This entry records a search over share of Te replaced by Se for CaTe (rock salt). The target is a density of 4.182 g/cm³, within 0.030 g/cm³, and each run is a PBEsol calculation in VASP 6.6.1. The available runs cover 0, 25, 50, 75 and 100 % and nothing in between.

I start at 25 % and get 4.320 g/cm³.
Since the result is too high and one point gives no direction, I add a run at 50 %. It gives 4.185 g/cm³.
This result meets the target within the tolerance, and two runs were enough.